We look for the biaxial strain in the (001) plane at which TaC (rock salt) has a density of 14.790 g/cm³, within 0.040 g/cm³. All runs use PBEsol in VASP 6.6.1. The available settings are limited to -1.6, -0.8, 0, +0.8 and +1.6 %.

The first result, at 0 %, is 14.608 g/cm³. So far the result is too low, and stretching a crystal usually lowers its density. The search therefore moves to -1.6 %, giving 14.992 g/cm³. By a straight line through the last two points, the target lies near -0.76 %. At -0.8 %, the closest available, the result is 14.795 g/cm³. That lies within tolerance of the target of 14.790 g/cm³. The search ends after three runs.

The table lists every run above in the order it was made.

\begin{tabular}{lr}
\hline
strain (\%) & density (g/cm³) \\
\hline
0 & 14.608 \\
-1.6 & 14.992 \\
-0.8 & 14.795 \\
\hline
\end{tabular}